The task is to find the pressure at which HfTiPb2O6 (P4/mmm) has a mean nearest-neighbour distance of 2.1421 Å, within 0.0010 Å, using PET-MAD-S 1.6 in UPET. Calculations are available only at 0, 2, 4 and 8 GPa.

A first run at 4 GPa yields 2.1282 Å.

0 GPa comes next and gives 2.1421 Å. It was chosen because the value so far is too low and pressure usually brings the atoms closer together.

That lies close enough to the target of 2.1421 Å, and the search stops here.